Tuning of Ga3Co2Ir (P4/mmm) toward a target volume per atom by means of the pressure

The question addressed here is which pressure yields a volume per atom of 12.092 Å³ for Ga3Co2Ir (P4/mmm), within 0.020 Å³. It is answered by PBEsol calculations in the unnamed code. Runs are possible at 0, 3, 6 and 9 GPa only, and no other settings were considered.

Starting at 0 GPa, the calculation yields 12.257 Å³. It is known that pressure lowers the volume per atom. With the value so far too high, 3 GPa was therefore calculated next, giving 12.090 Å³. With 12.090 Å³ at 3 GPa, the target is met. In total, two runs were required. Interpolating between the results, a value of exactly 12.092 Å³ corresponds to a setting of approximately 2.96 GPa.